The aim is to find, among 12 crystals of the WC type, a crystal whose bulk modulus comes to 219.09 GPa within 8.00 GPa. The bulk modulus of one candidate at a time is calculated with PET-OMAD-S in UPET. For each candidate, the volume per atom is already available from earlier calculations and is collected in the table that follows.

| candidate | volume per atom (Å³) |
|---|---|
| MoN | 9.9 |
| ZrTe | 23.4 |
| TaP | 15.5 |
| VN | 8.3 |
| WC | 10.3 |
| MgPt | 15.9 |
| NbP | 15.5 |
| NbAs | 17.1 |
| VSe | 14.8 |
| WSi | 14.6 |
| HfSe | 18.8 |
| NbN | 10.7 |

In earlier results for crystals of the WC type, a lower bulk modulus mostly appears together with a larger volume per atom, and the search used this relation to decide which candidates to calculate.

1. For WC, the first crystal tried, the result is 368.97 GPa.
2. To bring the value down, the search turns to NbAs, which has a larger volume per atom of 17.1 Å³. Its result is 151.96 GPa.
3. The last two results, joined by a straight line, point to a volume per atom of about 15.0 Å³. Since VSe comes nearest among those left, with 14.8 Å³, it is calculated next and gives 146.73 GPa.
4. With VSe, the result moved the wrong way despite the rule of thumb, so other factors besides the volume per atom play a part. The search is continued. To bring the value up, the search turns to NbN, which has a smaller volume per atom of 10.7 Å³. Its result is 295.40 GPa.
5. A linear estimate from the last two results suggests a volume per atom of about 12.8 Å³. Among the crystals not yet calculated, WSi is the closest, at 14.6 Å³, and its result is 222.25 GPa.

That result matches the target of 219.09 GPa, so this crystal is the one that was sought.